The minimum direct gap of crystals that contain oxygen and the selection of a candidate

The search covered 11 crystals that contain oxygen, and the aim was a minimum direct gap of 5.923 eV, within 0.100 eV. The minimum direct gap was obtained for each candidate in turn with HSE06 in VASP 6.6.1. The atomic positions and cells had been relaxed with PBE before the present calculations were made. Before the search, the mean atomic mass of every candidate was available. These values are listed in the table that follows.

```json
[
  {"candidate": "TiSi2O6 (C222)", "mean atomic mass (u)": 22},
  {"candidate": "LaCuSO (P4/nmm)", "mean atomic mass (u)": 63},
  {"candidate": "MgTiO3 (R-3)", "mean atomic mass (u)": 24},
  {"candidate": "ZrTiPb2O6 (Imm2)", "mean atomic mass (u)": 65},
  {"candidate": "K2CO3 (C2/c)", "mean atomic mass (u)": 23},
  {"candidate": "La4TeS3O4 (Cm)", "mean atomic mass (u)": 70},
  {"candidate": "ZrTi3O8 (P1)", "mean atomic mass (u)": 30},
  {"candidate": "Sr2MgB2O6 (C2/m)", "mean atomic mass (u)": 29},
  {"candidate": "GeO2 (R32)", "mean atomic mass (u)": 35},
  {"candidate": "LaTaSi2O8 (I-4m2)", "mean atomic mass (u)": 42},
  {"candidate": "GaBiO3 (R-3c)", "mean atomic mass (u)": 65}
]
```

For crystals that contain oxygen, earlier work had found that the minimum direct gap tended to be smaller when the mean atomic mass was higher. This served as a guide in choosing candidates.

1. A first calculation, for LaCuSO, gave a minimum direct gap of 2.994 eV.
2. As the value was below the target, TiSi2O6 was calculated next, having a lower mean atomic mass, 22 u. It gave 5.955 eV.

This crystal matched the target, and the search was complete after two runs.